Using GPAW with r2SCAN, we calculate the minimum direct gap of 14 crystals that contain bismuth, one at a time, until one reaches 1.312 eV within 0.080 eV. The mean atomic mass is already known for each candidate and is listed below.

```
candidate	structure	mean atomic mass (u)
BiVO4	I4_1/a	53.99
Bi2TeO6	Cmce	71.28
CsBiSe2	R-3m	124.96
NaBiF6	R-3	43.24
LiBiO3	R-3c	52.78
Tl3BiSe3	R3m	151.29
Ge2Bi2Te5	Cm	133.47
NaLi2Bi	Heusler	61.46
Bi2Se3	Pnma	130.97
K2AgBiCl6	Fm-3m	60.77
LaAlBi2O6	Pmn2_1	67.98
Li6BiSb	R-3m	46.55
ZrCoBi	half-Heusler	119.71
NbFeBi	half-Heusler	119.24
```

In earlier results for crystals that contain bismuth, candidates with a higher mean atomic mass were mostly those with a smaller minimum direct gap. This informs which one we try next.

Starting with Bi2TeO6, we obtain a minimum direct gap of 2.030 eV. The result is above the target. Next is NbFeBi, with a higher mean atomic mass of 119.24 u, giving 1.497 eV. Fitting a straight line to the last two results gives a mean atomic mass near 135.89 u. Running Ge2Bi2Te5, at 133.47 u, yields 0.435 eV. Drawing a straight line through the latest two results gives a mean atomic mass of about 121.72 u. We calculate ZrCoBi (119.71 u) and obtain 1.885 eV. By a linear estimate the target lies at a mean atomic mass of about 125.15 u. CsBiSe2 (124.96 u) is the nearest candidate left and gives 1.722 eV. To bring the value down, the search moves to a higher mean atomic mass and takes Bi2Se3 (130.97 u), which gives 1.265 eV. This crystal is the one we were looking for, and the search ends here after six runs.